Which of 9 crystals of four elements has a maximum zone-centre phonon frequency without LO shift of 772.09 cm⁻¹, within 30.00 cm⁻¹? The maximum zone-centre phonon frequency without LO shift is calculated for one candidate at a time with PBE+D3(BJ) in Quantum ESPRESSO 7.5. Earlier calculations provide the mean nearest-neighbour distance for every candidate, as shown below.

| candidate | mean nearest-neighbour distance (Å) |
|---|---|
| LiAsNF (R3m) | 1.89 |
| GaBAsN (P-6m2) | 1.90 |
| BiAsTeSe2 (R3m) | 2.81 |
| InBSbN (P-6m2) | 2.11 |
| Sb2Te2ICl (P3m1) | 2.99 |
| BaBiS2F (P4/nmm) | 2.64 |
| LiSe2ClO2 (Imm2) | 1.84 |
| InBPN (R3m) | 1.81 |
| GaInSeS (R3m) | 2.51 |

In earlier results for crystals of four elements, those with a larger mean nearest-neighbour distance mostly showed a lower maximum zone-centre phonon frequency without LO shift. Candidates are chosen with this in mind.

Sb2Te2ICl is taken first and gives 199.62 cm⁻¹.

Since the value is too low, InBSbN follows, with its smaller mean nearest-neighbour distance of 2.11 Å. The result is 771.36 cm⁻¹.

This crystal is therefore the one sought, and the search ends.